Which of 13 crystals that contain lanthanum has a band gap of 3.6 eV, within 0.2 eV? The candidates were calculated one at a time with PW91 in FLEUR MaX-R8.1 to answer this. The calculations start from structures that had already been relaxed with PBE. The mean atomic mass, already known for each candidate, is listed in the following table.

| candidate | structure | mean atomic mass (u) |
|---|---|---|
| La2MgZn | P4/mmm | 91.9 |
| BaLaGaO4 | I4mm | 58.6 |
| LaN | rock salt | 76.5 |
| LaAgO2 | P6_3/mmc | 69.7 |
| LaSc3O6 | R3 | 37.0 |
| La3AlGe | Pm-3m | 103.3 |
| LaS | rock salt | 85.5 |
| LaYAl2O6 | R32 | 37.8 |
| LaLuO3 | P3m1 | 72.4 |
| LaAuO2 | R-3m | 92.0 |
| LaLuAl2O6 | P-3m1 | 46.4 |
| La4MgZn3 | Im-3m | 97.0 |
| LaYGa2O6 | R32 | 46.3 |

Among crystals that contain lanthanum, a higher mean atomic mass has mostly gone along with a smaller band gap in earlier results, which served as a guide in this search.

1. LaAgO2 is taken first, and its band gap comes to 2.9 eV.
2. The value is too low, which points to a crystal with a lower mean atomic mass, and BaLaGaO4, whose mean atomic mass is 58.6 u, yields 3.1 eV.
3. As the result falls short of the target, LaLuAl2O6, with a lower mean atomic mass of 46.4 u, is calculated next and gives 3.3 eV.
4. Being too low, the result leads to LaYGa2O6, a candidate with a lower mean atomic mass of 46.3 u. Its calculation gives 3.5 eV.

This is the crystal the search was looking for, so no further candidates were examined.